Runs with r2SCAN in VASP are used to find a crystal with a mean nearest-neighbour distance of 1.8100 Å, within 0.0300 Å. There are 10 crystals that contain molybdenum to choose from, and they are calculated one at a time. The following table gives the mean atomic mass of each candidate, known beforehand.

| candidate | mean atomic mass (u) |
|---|---|
| W2MoSi4Ge2 (C2/m) | 80.1 |
| WMo5 (C2/m) | 110.6 |
| Zn6WMoN8 (Pm) | 49.0 |
| TlMo6Se8 (R-3) | 94.1 |
| HfAl2MoO8 (Cm) | 38.0 |
| NbMo (Cmme) | 94.4 |
| MoPb3O8 (Immm) | 70.5 |
| Ni3Mo (Pmmn) | 68.0 |
| MoC (WC type) | 54.0 |
| WMoSbP3 (Cm) | 82.4 |

Within crystals that contain molybdenum, the mean nearest-neighbour distance is mostly larger where the mean atomic mass is higher. This rule from earlier results directs the search.

1. Candidate 1 is TlMo6Se8, with a mean nearest-neighbour distance of 2.5776 Å.
2. The value is above the target. The next candidate should have a lower mean atomic mass. HfAl2MoO8 has 38.0 u, and it gives 1.8268 Å.

The target of 1.8100 Å is reached within the tolerance. This crystal is the answer, found after two runs.